# Picking a crystal by its Fermi velocity from among crystals of space group P3m1

The task: find among 9 crystals of space group P3m1 one whose Fermi velocity is 10.5 ×10⁵ m/s, within 0.1 ×10⁵ m/s. I worked through the candidates one at a time with PBE in Quantum ESPRESSO. The structures themselves come from an earlier relaxation with PBEsol. The table gives the mean atomic mass of each candidate, which I knew beforehand:

```
candidate  mean atomic mass (u)
ZrHfCN                    73.93
CoNiCu                    60.39
CuRh                      83.23
CoNiPd                    74.68
NiCuRu                    74.44
InAgAu2                  154.16
FeCoNi                    57.82
CoAg                      83.40
MnCoRu2                   79.00
```

Earlier results for crystals of space group P3m1 show that those with a higher mean atomic mass mostly have a higher Fermi velocity, and I used this to guide my choice. The search opens with FeCoNi, whose Fermi velocity turns out to be 2.5 ×10⁵ m/s. The result is below the target, so I picked InAgAu2, whose mean atomic mass is higher at 154.16 u. It gives 10.5 ×10⁵ m/s. That meets the target of 10.5 ×10⁵ m/s, so this crystal is the one.